**Crystals of space group P-4m2 screened for a target mean nearest-neighbour distance**

A crystal with a mean nearest-neighbour distance of 2.391 Å (tolerance 0.030 Å) is sought among 11 crystals of space group P-4m2. Each candidate is calculated in turn, using MACE-MPA-0+D3(BJ) in MACE.

The candidates are listed with their known mean atomic masses:

| candidate | mean atomic mass (u) |
|---|---|
| HfTiO4 | 48.39 |
| Hg2TeSe | 151.94 |
| TaAlO4 | 45.32 |
| KTiCuN2 | 35.70 |
| ZrHfSe4 | 97.60 |
| Zr3TiO8 | 37.46 |
| Al2SbP | 51.67 |
| GaAlSb2 | 85.06 |
| ZnCdTe2 | 108.25 |
| Ti2Ni2SiGe | 52.31 |
| Zr3HfS8 | 59.05 |

Previous results show that, for crystals of space group P-4m2, the mean atomic masses and mean nearest-neighbour distances mostly rise together: a higher mean atomic mass goes with a larger mean nearest-neighbour distance. The choice was made accordingly.

1. First run, GaAlSb2: mean nearest-neighbour distance 2.654 Å.
2. This is too high, so a crystal with a lower mean atomic mass is taken next: Ti2Ni2SiGe, with 52.31 u. It gives 2.397 Å.

With this result the search ends, since this crystal is the one being looked for.